This search seeks the biaxial strain in the (001) plane at which the strain normal to the plane of Ti3Zn (Pmm2) equals 0.7 % within 0.2 %, computed with PET-OMat-S in UPET 0.3.1. The accessible settings are restricted to -1.5, -0.75, +0.75 and +1.5 %.

Starting at -1.5 % gives 1.8 %.

With the value too high, the next step follows from physics: a crystal that is stretched in a plane usually gets thinner across it. Hence -0.75 %, giving 0.8 %.

The result lies within tolerance, so the search stops after two runs.